A worked search: the effective hole mass of crystals of three elements

In this example we had 9 crystals of three elements and wanted to find one with an effective hole mass of 0.238 mₑ, within 0.030 mₑ. We calculated the effective hole mass with SCAN in GPAW, one candidate at a time. For each candidate, the minimum direct gap was available from earlier calculations, and we gathered these values into the table below.

<table>
<tr><th>candidate</th><th>structure</th><th>minimum direct gap (eV)</th></tr>
<tr><td>CuBSe2</td><td>I-42d</td><td>1.70</td></tr>
<tr><td>GaAl3N4</td><td>P-43m</td><td>4.04</td></tr>
<tr><td>CsSnBr3</td><td>cubic perovskite</td><td>0.67</td></tr>
<tr><td>KPO3</td><td>R3m</td><td>3.93</td></tr>
<tr><td>Mg3TeSe2</td><td>I-4m2</td><td>2.73</td></tr>
<tr><td>LiZnP</td><td>half-Heusler</td><td>2.12</td></tr>
<tr><td>TiNiSi</td><td>half-Heusler</td><td>1.57</td></tr>
<tr><td>Cd2TeS</td><td>P3m1</td><td>0.39</td></tr>
<tr><td>CsPbCl3</td><td>cubic perovskite</td><td>2.26</td></tr>
</table>

Our choice was guided by earlier results for crystals of three elements. In those, a larger minimum direct gap had mostly come with a larger effective hole mass.

We began with KPO3 and obtained an effective hole mass of 2.860 mₑ. The last value was too high, so we looked for a smaller minimum direct gap. With 0.39 eV, Cd2TeS fit, and it gave 0.219 mₑ. Since this matched the target of 0.238 mₑ closely enough, we had found the crystal we wanted.